Here's a search for the biaxial strain in the (001) plane at which LiNbSO2 (Cc) has a mean nearest-neighbour distance of 2.007 Å (tolerance 0.001 Å). All runs are PBEsol, done in VASP. Keep in mind that runs are only possible at 0, +0.75, +1.5 and +2.25 %, so the answer has to be one of those settings.

First run: 0 %, giving 2.000 Å. The current value is too low, and stretching a crystal usually moves its atoms apart. That makes +0.75 % the sensible next step. It gave 2.007 Å. That's within the tolerance, so the search is done.